The question here is which biaxial strain in its plane brings the electron affinity of InTe (single layer) to 3.65 eV, with a tolerance of 0.02 eV. The runs were done with PBE in GPAW 26.7.0 with local orbitals. The set of possible settings is limited to -1, 0, +1 and +2 %.

The first run, at 0 %, gives 3.79 eV.

We are above the target and cannot yet tell which way to move, so we run at +1 %. The result is 3.93 eV.

From the last two runs, a linear estimate places the target at about -1.0 %. At -1 %, the nearest available setting, we obtain 3.65 eV.

This result is close enough to 3.65 eV, so we stop here.